For Zr4WC5 (R-3m), the aim is a volume per atom of 12.07 Å³, within 0.01 Å³. The question is what strain along [0001] under uniaxial stress gets there, and PBEsol calculations in VASP 6.6.1 answer it. Here the choice is restricted: a run can be set up at -1.2, 0, +1.2 and +2.4 %, but nowhere else.

The first run, at 0 %, gives 12.15 Å³.

It is well established that stretching a crystal usually gives it more volume. Given that the current value is too high, -1.2 % is the natural next choice, and it yields 12.07 Å³.

That meets the target within the tolerance, so no further runs are needed.